**A target maximum zone-centre phonon frequency without LO shift among crystals of the Cu3Au type**

Which of 15 crystals of the Cu3Au type reaches a maximum zone-centre phonon frequency without LO shift of 221.0 cm⁻¹, within 5.0 cm⁻¹? We answer this with r2SCAN in GPAW 26.7.0, calculating one candidate at a time.

Each candidate already has a volume per atom from earlier calculations. The table collects these values.

| candidate | volume per atom (Å³) |
|---|---|
| TaW3 | 16.8 |
| CaPb3 | 29.6 |
| ScGa3 | 17.0 |
| Ti3Au | 16.7 |
| HgPt3 | 16.5 |
| LaSn3 | 27.6 |
| Co3Pt | 12.2 |
| Ti3Cu | 15.5 |
| Cu3Pt | 12.6 |
| LiAl3 | 16.0 |
| Zn3Sn | 17.6 |
| MgIn3 | 24.0 |
| InIr3 | 15.5 |
| Ni3Au | 12.4 |
| TiPt3 | 15.2 |

The search draws on a trend from earlier results: crystals of the Cu3Au type with a larger volume per atom mostly have a lower maximum zone-centre phonon frequency without LO shift. First, we calculate HgPt3 and obtain 168.6 cm⁻¹. That is too low, so the next candidate has a smaller volume per atom: Co3Pt, at 12.2 Å³. It gives 222.7 cm⁻¹. This is the crystal the search looks for, so the search stops.